For GaAs (zinc blende), which thickness of a film with (110) faces gives an electron affinity of 4.094 eV? A result within 0.002 eV counts. We find out with PBEsol in GPAW. Pick from 4, 8, 12.1 and 16.1 Å. Those are the only settings we can run.

The first try is at 12.1 Å, and it gives 4.088 eV.

We are below the target, but one run gives no direction. The second run, at 16.1 Å, gives 4.094 eV.

That falls within the tolerance. We are done after two runs.